### Selecting among crystals that contain niobium by mean nearest-neighbour distance

Among 12 crystals that contain niobium, we want the one whose mean nearest-neighbour distance lies within 0.03 Å of 2.72 Å. We calculate the mean nearest-neighbour distance for one candidate at a time with PBEsol, using Quantum ESPRESSO. The candidates and their known mean atomic mass are listed below.

| candidate | mean atomic mass (u) |
|---|---|
| HfTiNbGeO8 (P222) | 43.3 |
| Nb2W3Mo3 (R-3m) | 128.1 |
| NbRh3 (Cu3Au type) | 100.4 |
| TaNbO5 (I4mm) | 50.6 |
| Ta2NbP3 (P-62m) | 91.3 |
| Ta4Nb2N3 (C2/m) | 105.7 |
| Li2NbCuO4 (P-6m2) | 29.3 |
| Ti3TaNbRu5 (Pm) | 92.3 |
| NbAlRu2 (P4/mmm) | 80.5 |
| NbFeSb (half-Heusler) | 90.2 |
| Nb2Cu3Ag (P3m1) | 80.7 |
| Mg2ScNbO6 (Pmm2) | 28.2 |

In earlier results for crystals that contain niobium, candidates with a higher mean atomic mass mostly showed a larger mean nearest-neighbour distance. That trend guides the selection here.

The first candidate is Nb2Cu3Ag, and its mean nearest-neighbour distance comes out at 2.65 Å. The result falls short, so we pick NbFeSb, with a higher mean atomic mass of 90.2 u. Its result is 2.55 Å. The rule of thumb failed for NbFeSb, whose result moved away from the target. Mean atomic mass is only part of the picture, and the search goes on. To bring the value up toward the target, we try a higher mean atomic mass. Ta4Nb2N3, at 105.7 u, gives 2.14 Å. Ta4Nb2N3 did not follow the rule of thumb and moved the result away from the target. We continue, keeping in mind that mean atomic mass is not the whole story. To bring the value up toward the target, we try a higher mean atomic mass. Nb2W3Mo3, at 128.1 u, gives 2.74 Å. This crystal meets the target of 2.72 Å within the tolerance, so it is the one we were looking for, found after four runs.